We look for the strain along [110] under uniaxial stress that brings the minimum direct gap of SiO2 (rutile) to 4.806 eV, within 0.020 eV, using PBE calculations in VASP. Only the settings -1.2, 0, +1.2 and +2.4 % are available for calculation.

A first calculation at 0 % yields 5.013 eV.

Too high. To find the direction, we add a run at +1.2 % and obtain 4.911 eV.

A straight line through the last two runs reaches the target at about +2.4 %. The nearest available setting is +2.4 %, and it gives 4.810 eV.

The value falls inside the tolerance around the target, which ends the search after three runs.